**Finding the isotropic strain at which CsPbBr3 (cubic perovskite) reaches a target pressure**

The aim is to find the isotropic strain at which the pressure of CsPbBr3 (cubic perovskite) equals 2.26 GPa to within 0.10 GPa. I use LDA calculations carried out with the unnamed plane-wave code. For this question I was limited to -3, -2.4, -1.8, -1.2 and −0.6 %.

The initial run at −1.8 % gives a value of 1.58 GPa.
At this point my result was too low. It is known that compressing the lattice raises the pressure, so the next setting I chose was −2.4 %, and it yielded 2.21 GPa.
This matches the target of 2.26 GPa within the tolerance, so I stopped the search after two runs.